To find the biaxial strain in the (110) plane at which the density of Zn2HgSn3P6 (P-4m2) comes to 5.23 g/cm³ (within 0.01 g/cm³), I did a series of PET-MAD-S 1.6 calculations with UPET. Keep in mind that the calculations can only be done at -2, -1, 0, +1 and +2 %.

The first run, at 0 %, gave 5.12 g/cm³.

With the current value too low, and given that stretching a crystal usually lowers its density, the sensible next step was −2 %. It produced 5.23 g/cm³.

That was close enough, so the search ended after two runs.